This memo tracks a search: for B4PN3 (Cm), what biaxial strain in the (001) plane brings the volume per atom to 7.583 Å³ within 0.020 Å³? Each run uses PBE in CP2K. The choice is restricted to the settings we can actually run, which are -1.5, -0.75, 0, +0.75 and +1.5 %.

Starting point: 0 %, which gives 7.403 Å³.

So far the result is too low. We know that stretching a crystal usually gives it more volume, so that points to +1.5 % as the next setting. It gives 7.575 Å³. Close enough to the target of 7.583 Å³, so we are done after two runs.